Locating the biaxial strain in the (111) plane at which LiHgP (half-Heusler) reaches a target volume per atom

For LiHgP (half-Heusler), we vary the biaxial strain in the (111) plane until the volume per atom matches 20.16 Å³ within 0.06 Å³. All runs use PBE in Quantum ESPRESSO. The available settings are limited to 0, +1, +2 and +3 %.

The first run, at 0 %, gives 19.48 Å³. So far the result is too low. From physics, stretching a crystal usually gives it more volume. This points to +1 %, and the run gives 19.76 Å³. From a straight line through the two most recent runs, the target lies at roughly +2.4 %. At +2 %, the closest available setting, we find 20.04 Å³. We extend the step to +3 %, since the last change is in the right direction but insufficient. The result is 20.33 Å³. The target of 20.16 Å³ falls between the results of the adjacent settings +2 % and +3 %. Both miss the tolerance, so the search finds no suitable setting. The best of the two is +2 %, which gives 20.04 Å³, and a straight line between the results meets the target at about +2.4 %.